Target: a minimum direct gap of 2.440 eV, within 0.300 eV. The candidates are 15 crystals that contain silicon. We run HSE06 calculations in Quantum ESPRESSO, one crystal after another. The crystal structures were relaxed beforehand with PBEsol.

Known values of mean atomic mass for the candidates:

| candidate | mean atomic mass (u) |
|---|---|
| SiO2 (I4_1/amd) | 20.03 |
| KAlSi (half-Heusler) | 31.39 |
| TiSi2C3 (P3m1) | 23.34 |
| LuScSi2O7 (C2) | 35.28 |
| CrSi2 (P6_422) | 36.06 |
| LiAlSi (half-Heusler) | 20.67 |
| TiNiSi (half-Heusler) | 44.88 |
| Sr2Si (Pnma) | 67.78 |
| Li2CdSiS4 (I-42m) | 35.33 |
| SiO2 (P6_322) | 20.03 |
| SiO2 (P6_222) | 20.03 |
| SiO2 (P4_12_12) | 20.03 |
| SiC (P6_3mc) | 20.05 |
| NaSr2SiI (P4mm) | 70.64 |
| TiSiO4 (F-43m) | 23.32 |

Among crystals that contain silicon, a higher mean atomic mass mostly goes with a smaller minimum direct gap. This comes from earlier results. It helps us pick the next candidate.

The first candidate is SiC. Its minimum direct gap comes out as 4.191 eV. Since the value is too high, we look for a higher mean atomic mass. KAlSi has 31.39 u. It gives 0.703 eV. From a linear estimate, the target sits at a mean atomic mass of about 25.74 u. TiSi2C3 (23.34 u) is the closest candidate left. We get 2.109 eV. A straight line through the last two results puts the target at a mean atomic mass of about 21.44 u. Of the remaining candidates, LiAlSi comes nearest (20.67 u). It gives 2.299 eV. This is the crystal the search was after. It took four runs to find it.